## Matching of a target density within a set of crystals that contain niobium

Calculations with CHGNet 0.3.0 in the chgnet package are used to find, among 14 crystals that contain niobium, a crystal whose density equals 5.45 g/cm³ to within 0.20 g/cm³. Only one candidate is calculated at a time.

The following table gives the known mean atomic mass of each candidate.

| candidate | structure | mean atomic mass (u) |
|---|---|---|
| NbFeO4 | P2/c | 35.5 |
| Ta2NbVO10 | Pm | 47.6 |
| NbGe2 | P6_222 | 79.4 |
| TaNbV2O8 | P-4m2 | 42.0 |
| NbW2O8 | Cmmm | 53.5 |
| Nb4N3 | I4/mmm | 59.1 |
| TaNbO4 | Cmmm | 56.3 |
| HfNb4N5 | Immm | 62.0 |
| NbInAg2O5 | P4mm | 55.9 |
| NbPb2 | P6_222 | 169.1 |
| TiNb3O8 | Immm | 37.9 |
| Ca2NbVO6 | P4/mmm | 32.0 |
| NbC | NiAs type | 52.5 |
| TaNb3O8 | C2/m | 49.0 |

In earlier results for crystals that contain niobium, the mean atomic mass and the density mostly increase together. This relation, limited to crystals that contain niobium, served as a guide in the search.

The first candidate is NbInAg2O5, for which a density of 6.17 g/cm³ is obtained. This result is too high, so a crystal with a lower mean atomic mass is taken next: TaNbV2O8, with a mean atomic mass of 42.0 u. It gives 5.47 g/cm³. This crystal is thus the one sought, and no further candidates were calculated. In total, two runs were made.